To find the biaxial strain in the (110) plane at which NbCoPb (half-Heusler) attains a mean nearest-neighbour distance of 2.577 Å, within 0.002 Å, we performed a series of PBEsol calculations with VASP. Since runs are possible only at 0, +1.5, +3 and +4.5 %, the answer is restricted to these values.

An initial calculation at 0 % yields 2.588 Å. With the first run at the edge of the range giving too high a value, the search could continue in one direction only, and the run at +3 % then gave 2.565 Å. From a linear estimate through the previous two runs, the target should lie at about +1.4 %. The closest setting that can be used is +1.5 %, and it gives 2.576 Å. This value lies within the tolerance, so the search was complete after three runs.

The following table reports each of these runs in turn, following the order in which they were performed.

```
strain (%),mean nearest-neighbour distance (Å)
0,2.588
3,2.565
1.5,2.576
```